# Band gap among crystals that contain gallium

The task is to find, among 10 crystals that contain gallium, one with a band gap of 1.57 eV, within 0.20 eV. Candidates are calculated one by one with HSE06@PBE in GPAW. Structure relaxation was done separately, with r2SCAN.

The following table gives the mean atomic mass, known in advance, for all candidates:

```
candidate    structure  mean atomic mass (u)
SrCaGaSbO6         I-4                  41.5
AlGa2N3           Immm                  34.7
Al5GaAs6          Pmm2                  54.5
Li2AlGaO4           Pc                  21.8
GaAlSb2          P-4m2                  85.1
AlGa3InAs4P         Cm                  68.2
Ga2In3P5            C2                  63.9
Ga3InP4          I-42m                  56.0
AlGaIn4N6           Cm                  53.3
Al2GaB3N6         P31m                  20.0
```

For crystals that contain gallium, mean atomic mass and band gap mostly move in opposite directions in earlier results. A higher mean atomic mass thus points to a smaller band gap. This rule is limited to crystals that contain gallium.

We start with AlGa3InAs4P, which gives 1.25 eV.

The value falls short. A lower mean atomic mass should help, so Ga2In3P5 (63.9 u) is next. It gives 1.71 eV.

This crystal is the one we were looking for. The search ends after two runs.